**Adjusting biaxial strain in the (0001) plane to reach a target mean nearest-neighbour distance in Si5GeSnC5 (P3m1)**

For Si5GeSnC5 (P3m1), the biaxial strain in the (0001) plane is sought at which the mean nearest-neighbour distance equals 1.940 Å to within 0.003 Å. The mean nearest-neighbour distance is calculated with rev-vdW-DF2 using VASP. Only the settings -2.4, -1.2, 0, +1.2 and +2.4 % were available for the calculations.

At 0 %, the result was 1.970 Å. It is known that stretching a crystal usually moves its atoms apart. As the present value is too high, the search moved to -1.2 %, which gave 1.956 Å.

According to a linear estimate based on the last two runs, the target lies at about -2.6 %. The nearest possible setting is -2.4 %, and it gave 1.941 Å. The target is thus met within the tolerance, and the search concludes.